## Finding a match in elastic constant C11 among crystals of space group R3m

Here's a search through 12 crystals of space group R3m for an elastic constant C11 of 77.85 GPa (tolerance 4.00 GPa). Each elastic constant C11 is a PBE+D3(BJ) calculation in CP2K, done one candidate at a time. For each candidate, the mean nearest-neighbour distance is already available from earlier calculations:

```
candidate    mean nearest-neighbour distance (Å)
BiSbSe3                                   2.8786
Cd2AsCl                                   2.6254
Cd2SbCl                                   2.7779
BiSbTe3                                   3.0787
Cd2PCl                                    2.5475
Al4AsP3                                   2.3712
InBSbAs                                   2.2818
Al2AsP                                    2.3869
ZnSiN2                                    1.7804
InAlSb2                                   2.7090
Cd2BiCl                                   2.8380
Ga2In2Sb3As                               2.6647
```

Earlier results for crystals of space group R3m show that a larger mean nearest-neighbour distance mostly goes with a lower elastic constant C11, so that's a useful guide for picking the next candidate.

The first candidate is Cd2BiCl, and its elastic constant C11 comes out at 39.39 GPa. The value falls short, so the search moves to a smaller mean nearest-neighbour distance. Ga2In2Sb3As, with 2.6647 Å, comes out at 79.26 GPa. It's within the tolerance, so this is the one. Total: two runs.